### A target maximum zone-centre phonon frequency without LO shift among crystals that contain phosphorus

One candidate at a time, PET-OMat-S calculations in UPET give the maximum zone-centre phonon frequency without LO shift of 11 crystals that contain phosphorus, until one reaches 223.56 cm⁻¹ within 9.00 cm⁻¹. Values of the bulk modulus, known from earlier calculations, are available for every candidate:

| candidate | structure | bulk modulus (GPa) |
|---|---|---|
| In3As2P | I-4m2 | 51.3 |
| Ca2SnPI3 | P4/mmm | 32.1 |
| AlIn2Sb2P | P3m1 | 44.9 |
| Al5As3P2 | Cm | 72.6 |
| In4As3P | R3m | 50.2 |
| In4As2PN | R3m | 58.1 |
| Li2CrCoP2 | P-4m2 | 60.9 |
| In5SbP4 | I-4m2 | 52.1 |
| Co2Cu2AsP | P4mm | 156.0 |
| Al3GaIn2P6 | P3m1 | 71.8 |
| AlGa2In2P5 | R3m | 68.4 |

The choice of candidate follows a trend from earlier results for crystals that contain phosphorus: where the bulk modulus is higher, the maximum zone-centre phonon frequency without LO shift is mostly higher as well. The first candidate is AlGa2In2P5, with a maximum zone-centre phonon frequency without LO shift of 430.27 cm⁻¹. Too high. The next candidate, Ca2SnPI3, has a lower bulk modulus of 32.1 GPa and gives 186.39 cm⁻¹. From the last two results, a linear estimate puts the target at about 37.6 GPa in bulk modulus. Among those left, AlIn2Sb2P is nearest at 44.9 GPa, and its result is 400.26 cm⁻¹. The search ends without a match. Based on the results so far and the rule that guided the search, the wanted crystal should have a bulk modulus between 32.1 GPa and 44.9 GPa, but none of the untried candidates falls in this range. The closest result came from Ca2SnPI3, with 186.39 cm⁻¹.